The target is a density of 5.033 g/cm³ with a tolerance of 0.400 g/cm³, among 10 crystals of space group Ima2. Calculations use PBE in Quantum ESPRESSO, one candidate at a time. The mean atomic mass of each candidate is already known:

```
candidate   mean atomic mass (u)
CaZnCd                        73
K2Zn3P2Br2                    55
FeCoB                         42
HfWSi                        130
SiO2                          20
HfTaSi                       129
K2Zn3P2Cl2                    45
Zn2SeS                        60
Ba2ZnBiP                     116
ZrTaSi                       100
```

Earlier calculations on crystals of space group Ima2 show mean atomic masses and densities rising mostly together: a higher mean atomic mass tends to come with a higher density. The search relies on this.

1. The first calculation, for SiO2, gives a density of 1.806 g/cm³.
2. This is too low, so the next candidate has a higher mean atomic mass: K2Zn3P2Br2, at 55 u. It gives 3.237 g/cm³.
3. By a linear estimate, the target corresponds to a mean atomic mass of about 99 u. The next candidate is ZrTaSi, nearest at 100 u, which gives 9.399 g/cm³.
4. A linear estimate from the last two results places the target near a mean atomic mass of 68 u. The closest candidate left is CaZnCd, at 73 u, which yields 5.015 g/cm³.

With this result, the crystal fits the target of 5.033 g/cm³, and no further candidates are needed. The search took four runs.